For TaW4 (C2/m), the aim was to find the biaxial strain in the (001) plane at which the strain normal to the plane reaches −1.9 %, to within 0.2 %. The calculations were made with PBEsol in GPAW. Only the settings -2.4, -1.2, +1.2 and +2.4 % can be run, and no values in between.

I began at −1.2 %, which gave 1.1 %. It is known that a crystal that is stretched in a plane usually gets thinner across it. As the value was too high, the next run used +2.4 %, and the result was −1.9 %. As this is within the tolerance, no further runs were needed. The search took two runs in total.